For Ge5SnN8 (Pm), the share of Ge replaced by Si giving a lattice parameter b of 3.025 Å, within 0.006 Å, is located through r2SCAN calculations in VASP. Permitted settings for the runs are 0, 40, 60, 80 and 100 %. Intermediate values are not available.

A first calculation at 40 % yields 3.074 Å. The result exceeds the target. A second run at 60 %, to find the direction, gives 3.042 Å. A linear estimate from the last two runs puts the target at about 71 %. The run at 80 %, the closest setting, gives 3.010 Å. Look at 60 % and 80 %. No other setting lies between them. The target of 3.025 Å falls between their results. But both results miss the tolerance. So the search ends with 80 % as the closest, at 3.010 Å. Drawing a straight line between the two results gives about 71 %.